Using LDA in SIESTA 5.4.2, the density was calculated for one candidate at a time, to find which of 10 crystals of space group R-3c reaches 5.32 g/cm³, within 0.10 g/cm³. The candidates are listed below together with their mean atomic mass, which was already available.

\begin{tabular}{lr}
\hline
candidate & mean atomic mass (u) \\
\hline
Ti2O3 & 28.75 \\
Al5Mo & 38.48 \\
In2S3 & 65.16 \\
IrTe6Cl3 & 106.42 \\
Ga2O3 & 37.49 \\
Zr3O & 72.42 \\
GaBr3 & 77.36 \\
Al2O3 & 20.39 \\
In2O3 & 55.53 \\
CdCO3 & 34.48 \\
\hline
\end{tabular}

Among crystals of space group R-3c, a higher mean atomic mass has mostly gone with a higher density in earlier results, and the search uses this.

The search begins with Al2O3, which gives 4.06 g/cm³. Too low, so we looked for a higher mean atomic mass. The choice is In2O3, whose mean atomic mass is 55.53 u, and the result is 7.32 g/cm³. Drawing a straight line through the two most recent results gives a mean atomic mass of roughly 33.97 u. Among those left, CdCO3 (34.48 u) is nearest, and its result is 5.23 g/cm³. That settles it. This crystal is the one looked for, after three runs in total.